At which number of layers does the band gap of HfSe2 (CdI2 type) reach 0.391 eV, within 0.009 eV? We answer this with calculations using LDA (VWN) in FLEUR. The crystal structures themselves come from an earlier relaxation with PBE+D3(BJ), a separate method. One practical point before we go on: calculations can be done only at 1, 2, 3 and 4 layers.

The first run, at 3 layers, gives 0.249 eV. We are below the target, and one run is not enough to know the direction. So the next run is at 4 layers, and it gives 0.225 eV. The last change went in the wrong direction. On the other side, at 2 layers, the result is 0.294 eV. The last step went the right way but not far enough, so we go further, to 1 layer. This gives 0.396 eV. We have hit the target of 0.391 eV closely enough, so no more runs are needed. In total the search took four runs.